Which of the 12 crystals of four elements has a band gap within 0.10 eV of 1.79 eV? I calculated the candidates in turn with PBEsol, using GPAW. These values refer to structures relaxed beforehand with r2SCAN. The mean atomic mass of each candidate is already known and is listed below.

```
candidate,structure,mean atomic mass (u)
Li3TaSe3S,R3m,58.84
MgCdSn2P4,I-4,62.25
Ba2YNbO6,Fm-3m,55.25
SnPbCl2F2,P4mm,72.47
CuAu3Sn2Sb2,P2,141.92
Ca2ZrPbO6,Fm-3m,47.46
Zr2HfWSi4,Pm,82.14
AlGa4InN6,P3,42.06
BaSrZr2O6,Imm2,50.34
Cs2TaNbO6,Pmm2,63.57
CuIrWMo,Pmm2,133.89
NbW2CN2,Pm,83.44
```

Earlier results for crystals of four elements show that those with a higher mean atomic mass mostly have a smaller band gap, and this is used to guide the choice of candidates.

Starting with Ca2ZrPbO6, the result is 2.76 eV.

Since the result is above the target, I chose a crystal with a higher mean atomic mass, namely Cs2TaNbO6 (63.57 u), which gave 1.86 eV.

With this result, the crystal sought has been found, after two runs.